Which of 16 crystals that contain lanthanum comes to a volume per atom of 25.0 Å³, give or take 0.7 Å³? To find out, PBEsol calculations in GPAW 26.7.0 are run for one candidate at a time. The mean atomic mass of every candidate is already known and is listed below.

```
candidate,mean atomic mass (u)
La8Te (P-62m),137.65
La3Ni2 (R-3),106.82
LaCdCuPd (F-43m),105.32
La4ZrHf2O12 (R-3),62.94
LaTaO4 (P2/c),63.98
LaH2F (P6/mmm),39.98
LaAuSb2 (P4/nmm),144.85
La2Ru6Si3Ge (P-6m2),86.76
CsLaHf2Se6 (P-6m2),110.26
KLaTiSnO6 (F-43m),44.06
LaPbBi2 (P4/mmm),191.02
LaRu4Sb12 (Im-3),117.90
La2VCuS6 (Fm-3m),58.47
La2TiRuO6 (P4/mmm),52.28
NaLaTi2O6 (I-42m),35.36
NaLaS2 (R-3m),56.51
```

Among crystals that contain lanthanum, a higher mean atomic mass has generally gone together with a larger volume per atom in earlier results, which helps to decide which candidate to try.

The calculation for La2Ru6Si3Ge, the first candidate, yields a volume per atom of 16.6 Å³.

That is too low, so a crystal with a higher mean atomic mass is chosen next: LaAuSb2, whose mean atomic mass is 144.85 u. It gives 25.3 Å³.

This result lies within the tolerance, and the crystal is the one sought.